## Tuning the volume per atom of Co4SiGe3 (R3) by biaxial strain in the (0001) plane

Runs with MACE-MPA-0 in MACE 0.3.16 are used to find the biaxial strain in the (0001) plane at which Co4SiGe3 (R3) reaches a volume per atom of 12.12 Å³. A deviation of up to 0.02 Å³ is accepted. The settings available for runs are -1, 0, +1 and +2 %, and no others.

The search begins with a run at 0 %, which gives 11.96 Å³.

The current value is too low. The next setting follows from physics, because stretching a crystal usually gives it more volume. We choose +2 %. It yields 12.29 Å³.

A straight line through the two latest points suggests +1.0 %. Running at +1 %, as close as the settings allow, gives 12.12 Å³.

The target of 12.12 Å³ is reached at +1 %, where the value is 12.12 Å³.